We want to find the pressure that brings the linear thermal expansion coefficient at 300 K of AlRu (CsCl type) to 7.83 ×10⁻⁶/K, within 0.09 ×10⁻⁶/K. The linear thermal expansion coefficient at 300 K is calculated with PBEsol, using VASP 6.6.1. Runs are possible at 0, 3, 6 and 12 GPa and at no other setting.

Starting at 3 GPa, the calculation gives 7.34 ×10⁻⁶/K.

Since the result is too low and the direction is not known from a single run, we try 12 GPa. This gives 6.14 ×10⁻⁶/K.

The straight line through the last two points crosses the target at about −0.7 GPa. Running at 0 GPa, the closest available setting, gives 7.86 ×10⁻⁶/K.

That result is close enough to 7.83 ×10⁻⁶/K, and the search stops.